Which of 10 crystals that contain bismuth reaches an elastic constant C11 of 201.09 GPa, within 7.00 GPa? Each candidate is calculated in turn with SevenNet-0 in SevenNet 0.13.0.

For each candidate the mean nearest-neighbour distance is known from earlier calculations and appears in the following table.

```
candidate  structure  mean nearest-neighbour distance (Å)
LiSn2BiO6         R3                               2.1163
Th2BiPTe2      P-4m2                               3.1702
Ba4BiSb         I4mm                               3.5294
ScAlBi2O6      P-6m2                               2.0644
SrVBi2        I4/mmm                               3.1032
InNi2CuBi       P3m1                               2.5640
LaFe2BiO6         R3                               2.0850
LuAl2BiO6     P4/mmm                               2.0153
AlIn2Bi3        P3m1                               2.8991
Na6BiSb        P-6m2                               3.1544
```

In crystals that contain bismuth, as earlier results show, the elastic constant C11 mostly falls as the mean nearest-neighbour distance rises, being lower where the mean nearest-neighbour distance is larger, and the choice follows this.

1. The first candidate is Ba4BiSb, with an elastic constant C11 of 23.51 GPa.
2. This result is too low, so a crystal with a smaller mean nearest-neighbour distance is taken next: InNi2CuBi, with a mean nearest-neighbour distance of 2.5640 Å. It gives 119.88 GPa.
3. The result is too low, which points to a smaller mean nearest-neighbour distance. The next candidate is therefore LaFe2BiO6, with a mean nearest-neighbour distance of 2.0850 Å, and it gives 199.32 GPa.

This crystal matches the target, and the search ends here.